### The share of Si replaced by Sb at which PtSi (Pnma) attains a chosen lattice parameter a

We ask at which share of Si replaced by Sb the lattice parameter a of PtSi (Pnma) reaches 5.6591 Å, within 0.0200 Å, and answer this with PET-OMat-S calculations in UPET. Runs are available at 0, 6.25, 12.5 and 25 % and at no other settings.

Our first calculation was done at 6.25 %. It yields 5.7793 Å. Since the result is too high and one run alone does not show the direction, a second run followed at 0 %. It yields 5.6531 Å. This meets the target of 5.6591 Å within the tolerance, which concludes the search. An interpolation between the runs places a value of exactly 5.6591 Å at roughly 0.30 %.